A minimum direct gap of 4.375 eV, within 0.070 eV, is the target. The 11 candidates are crystals that contain platinum, and each is calculated individually with PBEsol in FLEUR MaX-R8.1. Structural relaxation preceded these calculations and was done with r2SCAN. Each candidate's mean atomic mass is already available. The values are given below.

```
candidate      structure  mean atomic mass (u)
CsPt2S3             R-3m                 103.2
PtS             P4_2/mmc                 113.6
SrPt2PbO6          P-6m2                  78.1
Na2PtI6            Fm-3m                 111.4
TiPtGe      half-Heusler                 105.2
Rb2PtI6            Fm-3m                 125.3
Cs2PtCl6           Fm-3m                  74.8
Cs2PtI6            Fm-3m                 135.8
Li2PtH6            Fm-3m                  23.9
K2PtI6             Fm-3m                 115.0
ZrPtSn2Se8          C2/m                  96.3
```

For crystals that contain platinum, earlier results link mean atomic mass and minimum direct gap. Those with a higher mean atomic mass mostly have a smaller minimum direct gap. This relation guides the choice.

The search starts with Cs2PtCl6, which gives 1.924 eV. Since the result is too low, Li2PtH6 is chosen next for its lower mean atomic mass of 23.9 u. It yields 4.385 eV. This crystal is therefore the one that was sought.